Which of 11 crystals of space group P3m1 has a maximum zone-centre phonon frequency without LO shift of 638 cm⁻¹, within 20 cm⁻¹? The maximum zone-centre phonon frequency without LO shift is calculated for one candidate at a time with PET-MAD-S 1.6 in UPET. Listed below is the bulk modulus for each candidate, as found in earlier calculations.

<table>
<tr><th>candidate</th><th>bulk modulus (GPa)</th></tr>
<tr><td>TiMoCN</td><td>267.1</td></tr>
<tr><td>HfWC</td><td>233.7</td></tr>
<tr><td>Al3PN2</td><td>145.4</td></tr>
<tr><td>Zn3Cd3Te5Se</td><td>42.8</td></tr>
<tr><td>CdSiAs2</td><td>58.4</td></tr>
<tr><td>TiWC</td><td>241.6</td></tr>
<tr><td>CuPdSnSb</td><td>87.8</td></tr>
<tr><td>NbVBC</td><td>255.3</td></tr>
<tr><td>AlGa4InP6</td><td>76.8</td></tr>
<tr><td>NbSi3Ge2C2</td><td>119.2</td></tr>
<tr><td>Zr3Mo3C2N4</td><td>260.3</td></tr>
</table>

Guiding the choice is a trend seen in earlier results for crystals of space group P3m1: a higher bulk modulus mostly goes with a higher maximum zone-centre phonon frequency without LO shift. For Zn3Cd3Te5Se, the first candidate, the result is 216 cm⁻¹. Since the result is too low, the next candidate has a higher bulk modulus. HfWC, with 233.7 GPa, gives 632 cm⁻¹. This is the crystal that was looked for, and the search ends here.